Finding the pressure that gives AlInCu2O4 (P2/m) a target lattice parameter a

To find the pressure that brings the lattice parameter a of AlInCu2O4 (P2/m) to 5.369 Å (within 0.003 Å), I ran a series of PBEsol calculations in VASP 6.6.1. My runs are limited to 0, 1.5, 3 and 4.5 GPa, with nothing in between.

My first run was at 0 GPa, which gives 5.409 Å. So far the value is too high. We know that pressure usually shortens the lattice parameters, so the next setting I tried was 1.5 GPa. It gave 5.388 Å.

Linearly, the last two runs point to about 2.9 GPa. I used 3 GPa, the nearest available setting, which comes out at 5.368 Å. That meets the target within the tolerance, after three runs.

Here are all the runs I just described, in the order I made them:

```
pressure (GPa)  a (Å)
0               5.409
1.5             5.388
3               5.368
```